Locating a prescribed formation energy among crystals that contain germanium

The aim of this search is to find which of 10 crystals that contain germanium has a formation energy of -1.14 eV/atom, within 0.05 eV/atom. The formation energy is calculated for one candidate at a time with MS1 in VASP. The volume per atom of each candidate is known from earlier calculations and is listed below.

| candidate | volume per atom (Å³) |
|---|---|
| Si9Ge (I-4) | 20.437 |
| GePbAs2 (I-42d) | 26.260 |
| GeSnAs2 (I-42d) | 24.978 |
| MgGeAs2 (I-42d) | 24.991 |
| SiGe3N4O2 (P1) | 13.306 |
| SiGeN2O (P2_1) | 12.824 |
| Ge2N2O (Cmc2_1) | 13.739 |
| Ir3Ge (I4/mcm) | 13.915 |
| GePbP2 (I-42d) | 24.047 |
| Si3GeN4O2 (P1) | 12.396 |

Earlier results for crystals that contain germanium show that those with a larger volume per atom mostly have a higher formation energy, and this guides the choice of candidates. The search started from SiGe3N4O2, for which the calculated formation energy is -0.89 eV/atom. The result lies above the target. Accordingly, Si3GeN4O2 was selected, whose volume per atom of 12.396 Å³ is smaller. Its calculation yielded -1.42 eV/atom. The last two results, taken on a straight line, point to a volume per atom of approximately 12.877 Å³. This is best matched among the remaining crystals by SiGeN2O, with 12.824 Å³. The result was -1.15 eV/atom. This crystal meets the requirement, and the search is accordingly closed.